**Reaching a target volume per atom in ZrN (rock salt) by varying the share of N replaced by C**

The task is to find the share of N replaced by C that brings the volume per atom of ZrN (rock salt) to 12.66 Å³, within 0.05 Å³. Each run is an r2SCAN calculation in the unnamed plane-wave code. Runs are available only at 0, 25, 50, 75 and 100 %.

The search starts at 50 %, which gives 12.55 Å³. This value is too low. One run does not show which way to go. So a second run is made at 75 %, and it gives 12.81 Å³. 50 % and 75 % are neighbouring settings. The target of 12.66 Å³ lies between their results. Neither result is within the tolerance. The closest run is 50 %, at 12.55 Å³. A straight line between the two results reaches the target at about 61 %.